Search over share of In replaced by Al for a target lattice parameter a in InSe (P6_3/mmc)

The aim here is to find the share of In replaced by Al at which InSe (P6_3/mmc) has a lattice parameter a of 3.8296 Å, within 0.0100 Å. The lattice parameter a was calculated with r2SCAN+D3(BJ) in VASP. The setting can take only the values 0, 12.5, 62.5, 75 and 100 %, and no other values were available for the calculations.

We started at 75 %, which gives 3.8009 Å. The value is below the target. Since one run alone cannot tell us which way to go, we tried 100 % next and obtained 3.7409 Å. A straight line through the last two runs reaches the target at about 63 %. The nearest available setting is 62.5 %, which gives 3.8266 Å. This is within the tolerance, so the search is complete.